# Finding a crystal with a set maximum zone-centre phonon frequency without LO shift among crystals that contain hafnium

The task is to find which of 11 crystals that contain hafnium has a maximum zone-centre phonon frequency without LO shift of 778.5 cm⁻¹, within 10.0 cm⁻¹. The maximum zone-centre phonon frequency without LO shift is calculated one candidate at a time with PET-OMat-S in UPET 0.3.1.

What we did know from the start is the mean atomic mass of each crystal:

```
candidate   structure  mean atomic mass (u)
ZrHfSi2O8        Pmmm                    38
Hf2W2CN3        P-6m2                    97
Hf3VO8           Cmmm                    60
Zr7HfN8          P2/m                    58
HfCu        CsCl type                   121
ZrHfAl3C4       P-6m2                    44
Hf5SiN8           I-4                    74
Hf2NbGeO8        Pmm2                    54
HfNbCrN3         I4mm                    61
ZrHf2RuN4        Pmmm                    76
HfSi5Ge2C4       Pmm2                    43
```

Among crystals that contain hafnium, a higher mean atomic mass has mostly gone with a lower maximum zone-centre phonon frequency without LO shift in earlier results. I used that to guide the choice.

1. Starting with Hf3VO8, the calculated maximum zone-centre phonon frequency without LO shift is 725.2 cm⁻¹.
2. The value is too low. Going to a lower mean atomic mass leads to Zr7HfN8 at 58 u, which gives 498.1 cm⁻¹.
3. Against expectation, the result for Zr7HfN8 is further from the target. The mean atomic mass is evidently not the whole story, so the search continues. Since the value falls short, the next candidate is ZrHfSi2O8, whose mean atomic mass of 38 u is lower. The result is 919.1 cm⁻¹.
4. A linear estimate from the last two runs gives a mean atomic mass of roughly 45 u. The nearest crystal still available is ZrHfAl3C4 (44 u), with a result of 784.3 cm⁻¹.

This crystal is the answer, since its result is within the tolerance of the target.